# Finding the biaxial strain in the (001) plane that gives Mo2TeSe2S (P2_1/m) a chosen effective hole mass

For Mo2TeSe2S (P2_1/m), the task is to find the biaxial strain in the (001) plane at which the effective hole mass equals 1.277 mₑ to within 0.020 mₑ. The runs below are r2SCAN+D3(BJ) calculations done in GPAW. The runs can only be made at the following settings: -1.2, 0, +1.2 and +2.4 %.

A first calculation at +2.4 % yields 0.911 mₑ. The first run used a setting at one end of the range, and its value came out too low. Only settings on one side remain, so the next run uses 0 %. It gives 1.123 mₑ. A linear estimate from the last two runs puts the target near −1.7 %. The nearest setting we can use is −1.2 %. It gives 1.289 mₑ. This meets the tolerance, and the search finishes.